It is to be determined at which biaxial strain in the (001) plane the mean nearest-neighbour distance of Ta2W2Mo3 (C2/m) reaches 2.7305 Å, within 0.0020 Å. This is answered by calculations with EAM in LAMMPS. The available settings are limited to -2.4, -1.6, -0.8 and 0 %, and no runs are possible at other values.

A first calculation at -1.6 % yields 2.7139 Å. The next setting is -0.8 %, since the value so far is too low and stretching a crystal usually moves its atoms apart. The run with -0.8 % returns 2.7297 Å. This result is accepted as within the tolerance, and the search is concluded.